Target: a minimum direct gap of 5.044 eV for CsI (rock salt), within 0.010 eV. To get there, the biaxial strain in the (001) plane is changed and each run is calculated in VASP with HSE06. Structures used here were first relaxed at the PBEsol level. Calculations are limited to -3, -1.5, 0, +1.5 and +3 %.

First run at 0 %: 5.024 eV.
The value is below the target. To learn the direction, +3 % is tried next and gives 4.864 eV.
Wrong direction. The next run goes to the other side, -1.5 %, and gives 5.074 eV.
Neighbouring settings -1.5 % and 0 % bracket 5.044 eV, and neither result is within the tolerance. So no setting is found. 0 % comes closest with 5.024 eV. Interpolating linearly gives about -0.6 % for the target.